At what pressure would the mean nearest-neighbour distance of SnAs (rock salt) reach 2.8466 Å, within 0.0020 Å? Calculations with PBEsol in VASP were used to find out. Only a fixed set of settings was available for the simulations: 0, 1, 2, 3 and 4 GPa.

At 0 GPa, the starting point, the result was 2.8578 Å. With the current value too high, the search drew on a basic fact: pressure usually brings the atoms closer together. Following it, the next run was made at 2 GPa and gave 2.8333 Å. According to a linear estimate from the last two points, the target lay at about 0.9 GPa. The run at 1 GPa, the nearest setting, gave 2.8452 Å. That settled it. The result lay within the tolerance, and three runs had been enough.

The table below lists every run described above, in the order in which it was made.

```
pressure (GPa)  mean nearest-neighbour distance (Å)
0                                            2.8578
2                                            2.8333
1                                            2.8452
```